The goal is a work function of 4.61 eV, with a tolerance of 0.05 eV, among 15 films that contain silicon. We work through them one by one with r2SCAN calculations in the unnamed plane-wave code.

We can start from what earlier calculations tell us, namely the mean nearest-neighbour distance of each candidate:

```
candidate,crystal structure,film,mean nearest-neighbour distance (Å)
Pt2SiGe(100),Pmma,7.5 Å,2.45
NiRuSi4(101),P4/mmm,15.9 Å,2.31
CoNiSiGe(010),Pmn2_1,10.5 Å,2.29
CoSi2(111),fluorite,15.3 Å,2.29
MoSiGe(110),I4mm,6.9 Å,2.56
Zr3Ti3SiGe2(10-10),P-62m,18.2 Å,2.67
CoNiSi4(001),C2/m,12.9 Å,2.28
PdSi(100),Pnma,13.9 Å,2.42
W2SiC(11-20),P-6m2,5.9 Å,2.17
CoIrSiGe(100),P2_1,18.8 Å,2.36
Pt2Si3(0001),P6_3/mmc,18.2 Å,2.44
ThRhSi3(100),I4mm,6.4 Å,2.50
W2MoSi4Ge2(100),Fmm2,9.2 Å,2.54
HfCoNiSi2(010),C2/m,7.4 Å,2.31
Co3Ni5Ru2Si20(11-20),–,"9 Å, Ru at the surface",2.30
```

For films that contain silicon, the mean nearest-neighbour distance and the work function have mostly moved in opposite directions in earlier results: a larger mean nearest-neighbour distance, a smaller work function. That tells us where to look next.

1. For the first run we take MoSiGe(110) and get 4.19 eV.
2. Too low. We go to a smaller mean nearest-neighbour distance and take Pt2Si3(0001), whose mean nearest-neighbour distance is 2.44 Å. That gives 4.31 eV.
3. The value is below the target, so we move to CoIrSiGe(100), with its smaller mean nearest-neighbour distance of 2.36 Å. It gives 4.64 eV.

Since the result is within the tolerance of the target value, this is the crystal we wanted.